The share of P replaced by As required for a set band gap in AlGa3In2P6 (Cm)

Problem: find the share of P replaced by As for which the band gap of AlGa3In2P6 (Cm) equals 0.7 eV within a tolerance of 0.1 eV. Calculations use PBEsol in Quantum ESPRESSO 7.5. Consider only 0, 16.7, 50, 83.3 and 100 %, since runs at any other setting are not possible here.

The first run, at 16.7 %, gives 1.0 eV.

The first value lies above the target. A second run at 50 % is needed to find the direction, and it yields 0.7 eV. The value is accepted. In total, two runs were made.